The question for TiAl2PbO6 (I-42m) is which pressure puts its band gap at 0.635 eV, allowing 0.020 eV either way. We find out with PBE calculations in VASP. Calculations were possible only at 0, 5, 10, 15 and 20 GPa.

At 0 GPa, the first calculation gives 0.952 eV. Our first run used the outermost setting there is, and the value it gave is too high. That leaves just one side to explore, so we move on to 5 GPa, which yields 0.837 eV.

A linear estimate from the last two runs puts the target near 13.8 GPa, so we run at 15 GPa, the closest setting available, and get 0.689 eV. Going by a straight line through the last two runs, the target lies at about 18.6 GPa. So the next run is at 20 GPa, the nearest possible setting, which gives 0.635 eV. The result is within the tolerance, so the search is complete after four runs in total.